### Choosing the pressure for Al3B5N8 (Pmm2) to reach a set lattice parameter a

This search looks for the pressure that brings the lattice parameter a of Al3B5N8 (Pmm2) to 2.698 Å, with a tolerance of 0.001 Å, using rev-vdW-DF2 calculations run in Quantum ESPRESSO. We were able to run the calculations at 0, 1, 2 and 3 GPa, and at no other settings.

The first run, at 0 GPa, gives 2.706 Å. Because pressure usually shortens the lattice parameters, a result that is too high tells us which side of the range to try next. We therefore choose 1 GPa and obtain 2.703 Å. A straight line through the last two runs reaches the target at about 2.7 GPa. The nearest available setting is 3 GPa, which gives 2.698 Å. This is within the tolerance, and the search ends with three runs in total.